For HfSiO4 (I-4m2), the maximum zone-centre phonon frequency without LO shift is to be brought to 837 cm⁻¹, within 3 cm⁻¹, by choice of biaxial strain in the (001) plane. Each run is a calculation with LDA in VASP 6.6.1. Admissible settings: -1.5, -0.75, 0, +0.75 and +1.5 %. No intermediate values can be computed.

Starting at +1.5 % gives 791 cm⁻¹. The first run used a setting at one end of the range, and its value was too low. Only settings on one side remain, so the next run uses +0.75 %. It gives 806 cm⁻¹. From the last two runs, a straight line puts the target near -0.80 %. Taking the closest setting, -0.75 %, gives 837 cm⁻¹. This meets the target 837 cm⁻¹ within the tolerance. The search ends, having taken three runs.

For reference, the runs are tabulated here in the order in which they were carried out.

| strain (%) | max. phonon at Γ, no LO shift (cm⁻¹) |
|---|---|
| 1.5 | 791 |
| 0.75 | 806 |
| -0.75 | 837 |